Goal: the biaxial strain in the (0001) plane where Ta2W3C2N3 (P3m1)'s volume per atom comes to 10.535 Å³, within 0.020 Å³. Calculations are done with PBE in CP2K. The available settings are -0.5, 0, +0.5 and +1 %, and no others.

We begin at +1 % and get 10.746 Å³. At this point the value is too high. The next setting follows from a known fact: stretching a crystal usually gives it more volume. So we take 0 %. This gives 10.573 Å³.

The last step went the right way, but not far enough. The next run is at -0.5 %, further on. It gives 10.489 Å³. The results for -0.5 % and 0 % bracket 10.535 Å³. Both miss the tolerance. We report 0 % as the closest, with 10.573 Å³. A straight line through the two results gives about -0.23 % for the target.